The aim here is to find the strain along [010] under uniaxial stress at which the transverse strain of Na2PHO4 (P2_1) reaches −0.253 %, to within 0.030 %. This was done with calculations using r2SCAN in VASP 6.6.1. The calculations were limited to the settings -1, -0.5, +0.5 and +1 %. Any answer therefore refers to one of these values rather than to a point in between.

A first run was made at +0.5 %, and the result is −0.160 %. It is known that a crystal that is stretched in one direction usually shrinks across it. As the result up to this point was too high, this pointed towards +1 %, which gave −0.308 %. The search found no setting within the tolerance. The results for +0.5 % and +1 %, which are neighbours, lie on either side of the target of −0.253 %. Of these, +1 % is closer, with −0.308 %. By linear interpolation, the target would be reached at about +0.81 %.